## A search of crystals that contain tin for a chosen band gap

This entry searches 12 crystals that contain tin for one whose band gap is 2.525 eV to within 0.070 eV. Candidates are calculated one after another with PBE, using CP2K. The geometries are taken from an earlier relaxation carried out with PBEsol. For each candidate, the table gives the mean atomic mass, which is known in advance.

```
candidate,mean atomic mass (u)
SnC2O6 (C222),26.53
SiSnC2 (P3m1),42.70
InAgAu4Sn6 (P3m1),143.57
Ge5SnN8 (R-3m),42.42
CsLiSnN2 (P-4m2),57.31
SiSn6O8 (P6_3mc),57.89
HfSi5SnC5 (P3m1),41.47
TiMo2SnS8 (C2/m),51.25
CuAgPdSn (Pmn2_1),99.14
MgSnO3 (C2/m),38.20
NiCuAuSn (F-43m),109.48
BaSrZrSnO6 (P4/mmm),53.09
```

Earlier results for crystals that contain tin show that those with a higher mean atomic mass mostly have a smaller band gap, and this guides the choice of candidates.

Starting with CsLiSnN2, the calculation gives 0.564 eV. As the result is too low, the search moves to a lower mean atomic mass and takes SnC2O6 (26.53 u), which comes out at 2.559 eV. The crystal SnC2O6 meets the target with 2.559 eV, after two runs.